Among 11 films that contain gallium, we look for one with a band gap of 1.3 eV, to within 0.1 eV. Candidates are calculated one after another with PBEsol in GPAW 26.7.0.

Previous calculations supply the mean nearest-neighbour distance for all candidates. They are collected in the following table.

```
candidate,crystal structure,film,mean nearest-neighbour distance (Å)
Ga3SbAs2(010),Cc,10.7 Å,2.4693
Al2Ga3As5(010),Cm,6.0 Å,2.4529
Ga2InTl3C3(10-10),P-62m,16.0 Å,2.3455
GaInTe2(11-20),R-3m,6.3 Å,2.8092
Al3Ga2InAs6(010),Cm,12.2 Å,2.4622
Ca3GaAg2(001),–,"14 Å, Ga at the surface",2.9118
Ga2SeS(100),Pmn2_1,7.5 Å,2.3485
Ga2InPt2(0001),–,"10 Å, In at the surface",2.5809
LiGaS2(11-20),P3m1,11.4 Å,2.2553
NaLiGa2Te4(100),I-4,16.9 Å,2.6629
CaGa(100),Cmcm,3.9 Å,2.7578
```

Earlier results for films that contain gallium show that those with a larger mean nearest-neighbour distance mostly have a smaller band gap. This guides the choice of the next candidate.

The first candidate is GaInTe2(11-20), with a band gap of 0.0 eV. The value falls short of the target. A crystal with a smaller mean nearest-neighbour distance is next, Ga2SeS(100) with 2.3485 Å, and it gives 1.3 eV. This crystal is the one sought, and the search ends.